Target: mean nearest-neighbour distance of ZnCdSe2 (P3m1) equal to 2.5742 Å ± 0.0010 Å, varying the biaxial strain in the (0001) plane. Method: PBE, run in CP2K. Only the settings 0, +1.2, +2.4 and +3.6 % can be computed.

The search begins at +3.6 %, where the value obtained is 2.5805 Å. Present result: too high. Relevant relation: stretching a crystal usually moves its atoms apart. Next setting: +2.4 %. Result at +2.4 %: 2.5737 Å. With this result the target of 2.5742 Å is reached within the tolerance, and the search stops. By interpolation, the setting for exactly 2.5742 Å is about +2.49 %.